The aim is to find, among 10 crystals that contain arsenic, one with a longitudinal speed of sound of 5.44 km/s to within 0.06 km/s. I compute the longitudinal speed of sound for one candidate at a time using PBEsol+D3(BJ) in SIESTA 5.4.2. For each candidate, earlier calculations provide the mean nearest-neighbour distance, which I list below.

```
candidate   structure  mean nearest-neighbour distance (Å)
In2AsP          P-4m2                               2.5683
Ga2AsP          P-4m2                               2.3839
GaAs         wurtzite                               2.4427
AlHgAsSe          R3m                               2.4614
MgZnGe2As4        I-4                               2.4528
ZnAlAsSe          R3m                               2.4216
InAs             Pa-3                               2.6258
Ga2AsP           P3m1                               2.3749
Ga3As2P          P3m1                               2.3954
InAs         wurtzite                               2.6258
```

Among crystals that contain arsenic, a larger mean nearest-neighbour distance has mostly gone with a lower longitudinal speed of sound in earlier results, and I rely on this to choose among the candidates. The first candidate is In2AsP, for which I obtain 4.42 km/s. The value lies below the target, so I select Ga3As2P, with a smaller mean nearest-neighbour distance of 2.3954 Å. I find 5.26 km/s. Too low. A crystal with a smaller mean nearest-neighbour distance comes next, namely Ga2AsP (P3m1) at 2.3749 Å, which gives 5.41 km/s. This crystal is the one sought, as its value is close enough to 5.44 km/s to meet the tolerance.